To find a crystal among 11 crystals that contain gallium with a band gap of 0.6 eV (within 0.1 eV), candidates were calculated one after another at the MS2 level using GPAW. All calculations were carried out on structures that had been relaxed beforehand using HSE06.

For every candidate, the mean atomic mass was available beforehand and is given below.

| candidate | structure | mean atomic mass (u) |
|---|---|---|
| Ca2GaAgSe4 | I-42m | 71.70 |
| GaBiSeO6 | P312 | 50.41 |
| KGaO2 | R-3m | 35.20 |
| CaMgGaAgSe4 | I-4 | 69.73 |
| Ga2CuAgTe2SeS | P1 | 84.64 |
| GaAs | wurtzite | 72.32 |
| Ga2CuAgTe2Se2 | C2 | 90.50 |
| GaBiTeO6 | P312 | 55.81 |
| GaWBiO6 | P312 | 62.06 |
| GaBiSO6 | P312 | 45.20 |
| Mg2GaAgSe4 | I-42m | 67.76 |

The choice among the candidates is guided by earlier results for crystals that contain gallium, in which a higher mean atomic mass mostly came with a smaller band gap. Calculated first, Ca2GaAgSe4 has a band gap of 1.6 eV. The value lies above the target, and the next candidate, Ga2CuAgTe2Se2, has a higher mean atomic mass of 90.50 u. It yields 0.4 eV. On a linear estimate from the two most recent results, the target corresponds to a mean atomic mass near 87.37 u. The closest remaining candidate is Ga2CuAgTe2SeS, at 84.64 u. Its result is 0.5 eV. This crystal is therefore the one that was looked for, and the search ends after three runs.